### Screening films with (110) faces by surface energy

To find which of 11 films with (110) faces reaches a surface energy of 1.74 J/m² within 0.07 J/m², calculations with PET-MAD-S 1.6 in UPET are made candidate by candidate.

For each candidate, earlier calculations give the mean nearest-neighbour distance shown in the table.

| candidate | crystal structure | film | mean nearest-neighbour distance (Å) |
|---|---|---|---|
| Li(110) | bcc | 7.3 Å | 2.94 |
| Cs2SnCl6(110) | Fm-3m | 14.6 Å | 2.71 |
| Sc3In2N5(110) | I4/mmm | 4.6 Å | 2.18 |
| GaCuSe2(110) | I-42d | 4.0 Å | 2.33 |
| SnSiO4(110) | I4_1/amd | 4.6 Å | 1.73 |
| CaGeN2(110) | I-42d | 7.7 Å | 1.95 |
| CoRuSi2(110) | P4/mmm | 6.2 Å | 2.38 |
| CaB6(110) | Pm-3m | 14.6 Å | 1.85 |
| HfTiSi4(110) | F222 | 4.2 Å | 2.45 |
| Ga2InN3(110) | Cmc2_1 | 9.9 Å | 1.94 |
| Pb5Te2Se3(110) | C2/m | 8.3 Å | 2.92 |

Since earlier results for films with (110) faces show a larger mean nearest-neighbour distance mostly going with a lower surface energy, the candidates are chosen accordingly.

To begin with, Sc3In2N5(110) is calculated and yields 1.13 J/m².

Next, because the value is too low, comes Ga2InN3(110), whose mean nearest-neighbour distance of 1.94 Å is smaller. Its result is 1.71 J/m².

The crystal thus meets the target within the tolerance, and the search ended.